Which of the 8 crystals that contain germanium reaches a density of 8.5 g/cm³, within 0.4 g/cm³? We answer this by calculating candidates one at a time with PBEsol in the unnamed plane-wave code. The following table lists the mean atomic mass of each candidate, known before the search.

```
candidate         mean atomic mass (u)
Si5Ge (P3m1)                      35.5
GeSb4Te4 (P-3m1)                 118.9
IrGe (Pnma)                      132.4
TaGe2 (fluorite)                 108.7
AuGe (CsCl type)                 134.8
TiGeO3 (R-3)                      33.7
GeS (Pnma)                        52.3
GeS2 (P4_2/nmc)                   45.6
```

Earlier results for crystals that contain germanium show that those with a higher mean atomic mass mostly have a higher density. We use this to guide the choice of candidates.

A first run for Si5Ge yields 2.9 g/cm³.

Since the value is too low, we picked TaGe2, which has a higher mean atomic mass of 108.7 u. The result is 9.1 g/cm³.

That is too high, so the next candidate should have a lower mean atomic mass. We chose GeS, whose mean atomic mass is 52.3 u, and it gives 4.4 g/cm³.

After three runs, we stop here without a suitable crystal. To meet the target of 8.5 g/cm³, the mean atomic mass should lie between 52.3 u and 108.7 u, as both our results and the search rule indicate. No remaining candidate has mean atomic mass in that interval. The closest we came was TaGe2, with 9.1 g/cm³.